We want to find, among 10 crystals that contain silicon, one with a band gap of 2.392 eV (within 0.100 eV). Each candidate is calculated in turn using LDA in GPAW 26.7.0.

Each candidate's mean atomic mass is known beforehand and shown below.

| candidate | mean atomic mass (u) |
|---|---|
| In2Si3O9 (P6_3/mcm) | 32.71 |
| VPtSi (Pnma) | 91.37 |
| SrAlSiH (P3m1) | 35.92 |
| W2MoSi5Ge (Fmm2) | 75.19 |
| Si3Ge (Pmn2_1) | 39.22 |
| Ta3SiC2 (P-3m1) | 99.16 |
| SiSnPbC (Pmm2) | 91.50 |
| Lu2Si3O9 (P6_3/mcm) | 41.30 |
| Zn4Si3GeN8 (P-4) | 33.15 |
| Ti2Cr2SiC3 (P3m1) | 32.98 |

Among crystals that contain silicon, the earlier results show a trend: a higher mean atomic mass mostly comes with a smaller band gap. This tells us where to look.

The first candidate, Si3Ge, gives 0.408 eV. This is too low. Going to a lower mean atomic mass leads to In2Si3O9, at 32.71 u, which gives 2.334 eV. This crystal matches the target within tolerance, which ends the search.